### The volume per atom of MoN (P6_3/mmc) as a function of biaxial strain in the (0001) plane

Using PBE+rVV10L in VASP, we look for the biaxial strain in the (0001) plane at which MoN (P6_3/mmc) reaches a volume per atom of 10.318 Å³, allowing a deviation of 0.030 Å³. Runs exist for -2, -1, 0, +1 and +2 % and for no other settings, so the question has to be answered on this grid.

We start at 0 % and obtain 10.038 Å³. Our current result is too low. We know from physics that stretching a crystal usually gives it more volume. This points to +2 % as the next setting, and the calculation gives 10.335 Å³. This is within the tolerance of the target, so the search ends here. Interpolating between the calculated points gives about +1.89 % as the setting for exactly 10.318 Å³.